# Crystals of space group Cm that contain oxygen: a search by bulk modulus

We look for a crystal with a bulk modulus of 132.9 GPa, allowing 4.0 GPa. There are 12 candidates, all crystals of space group Cm that contain oxygen. The calculations use PBE in the unnamed code, one candidate at a time. We already have the formation energy of each candidate from earlier calculations. They are listed below.

| candidate | formation energy (eV/atom) |
|---|---|
| Mg2ZnCdO4 | -1.89 |
| Zn2SiSnO6 | -1.69 |
| In2SiGeO7 | -1.90 |
| Y2SiGeO7 | -2.90 |
| Ti4SN4O | -1.53 |
| Ti3VO8 | -2.85 |
| AlGa3O6 | -2.10 |
| Ga2SiGeO7 | -1.97 |
| La2SiGeO7 | -2.85 |
| Al3InO6 | -2.56 |
| HfGe2SnO8 | -1.99 |
| ZrHf2SnO8 | -2.97 |

For crystals of space group Cm that contain oxygen, those with a higher formation energy mostly have a lower bulk modulus. This guides the choice.

The first candidate is HfGe2SnO8. Its bulk modulus comes out as 162.1 GPa.

Too high. Next is Ti4SN4O, whose formation energy is higher (-1.53 eV/atom). The result is 68.1 GPa.

Draw a straight line through the last two results. It meets the target at a formation energy of about -1.85 eV/atom. So we try Mg2ZnCdO4, whose formation energy is -1.89 eV/atom. It gives 109.7 GPa.

Too low. Next is Ga2SiGeO7, whose formation energy is lower (-1.97 eV/atom). The result is 133.0 GPa.

This crystal fits. The search stops here.